Which of 10 crystals of four elements has a maximum zone-centre phonon frequency without LO shift of 704.1 cm⁻¹, give or take 20.0 cm⁻¹? To answer this, we calculate the maximum zone-centre phonon frequency without LO shift of one candidate after another, using PBE in the unnamed plane-wave code. The following table shows the volume per atom for each candidate, as obtained in earlier calculations.

| candidate | structure | volume per atom (Å³) |
|---|---|---|
| RbCd2AsSe | I-4m2 | 35.02 |
| MgZnCd2S4 | Pmmm | 19.19 |
| Sc6Cr2CN | Fm-3m | 18.24 |
| Cs2ZrI2F4 | P4/mmm | 29.26 |
| Ba2AuPtAs2 | P-6m2 | 27.32 |
| GeBiSbSe4 | I-4m2 | 27.41 |
| HfZn2SnO6 | R3 | 11.86 |
| Ba2TiPbO6 | Fm-3m | 14.53 |
| SrCaZr2O6 | Cmmm | 13.84 |
| BaSr2Sn3O9 | P-3m1 | 14.09 |

The choice of candidates is guided by earlier results for crystals of four elements, in which a larger volume per atom mostly comes with a lower maximum zone-centre phonon frequency without LO shift.

Our first choice is BaSr2Sn3O9. Its maximum zone-centre phonon frequency without LO shift is 749.4 cm⁻¹. Too high. A crystal with a larger volume per atom should bring us closer, so we try Ba2TiPbO6 with 14.53 Å³, which gives 693.3 cm⁻¹. With this result the search is over, because this crystal is the one being sought.